The aim was to find the thickness of a hydrogen-capped film with (110) faces at which the ionisation energy of C (diamond) reached 2.94 eV, within 0.01 eV. This was determined by calculations with PBE+D3(BJ) in VASP 6.6.1. The crystal structures had been relaxed beforehand with PBEsol. The available settings were limited to 3.8, 10.1, 16.4 and 22.7 Å, and no runs were made at other values.

At 3.8 Å, the starting point, the result was 3.84 eV. At the outermost setting, the first run had returned a value above the target. The search continued on the one remaining side with 16.4 Å, which gave 2.98 eV. Since the previous step had not gone far enough, the next run went on to 22.7 Å. It gave 2.95 eV. This was within the tolerance, and the search ended.